Which of these 11 crystals that contain silver has a shear modulus of 60 GPa, within 2 GPa? Each candidate is calculated in turn, with PET-OMat-S in UPET 0.3.1. Each candidate has a known formation energy from earlier work. The values are these:

| candidate | structure | formation energy (eV/atom) |
|---|---|---|
| TiAl2Ag | R3m | −0.070 |
| Co3Ag | Pmmm | 0.261 |
| Ni3Ag2Ru5 | Cmmm | 0.450 |
| CdAg2SiTe4 | Aem2 | −0.127 |
| Gd2AgGe2 | P4/mbm | −0.705 |
| Na7Ag2P3 | C2/m | −0.229 |
| CoAg | NiAs type | 0.437 |
| Ag2Au2Pt | P2/m | −0.058 |
| CuAgPt | half-Heusler | 0.242 |
| Al7Ag | R-3m | −0.012 |
| NiAg3 | Pnnm | 0.167 |

Earlier results for crystals that contain silver show a trend. Those with a higher formation energy mostly have a higher shear modulus. This guides the choice.

First candidate: Al7Ag, giving 27 GPa. The last result is too low. So a crystal with a higher formation energy is next: Ni3Ag2Ru5, with 0.450 eV/atom. It gives 78 GPa. From the last two results, a straight line gives a formation energy of about 0.287 eV/atom. The candidate Co3Ag, at 0.261 eV/atom, is nearest. It gives 60 GPa. The result is within the tolerance. The search ends with this crystal.